Thickness of a hydrogen-capped film with (110) faces and the electron affinity of SiC (zinc blende)

For SiC (zinc blende), the question was at which thickness of a hydrogen-capped film with (110) faces its electron affinity would equal 3.22 eV, within 0.04 eV. It was answered with r2SCAN calculations run in VASP 6.6.1. All crystal structures came from an earlier relaxation with PBE. Only 6.2, 9.3, 12.4 and 15.5 Å were available as settings for the runs.

The first run, at 9.3 Å, gave 2.88 eV.
The value fell short of the target, and one run alone gave no direction. A run at 12.4 Å followed and gave 3.07 eV.
Still short of the target, the search went further in the same direction, to 15.5 Å. The value there was 3.20 eV.
That value was close enough to 3.22 eV, and the search stopped there, having taken three runs.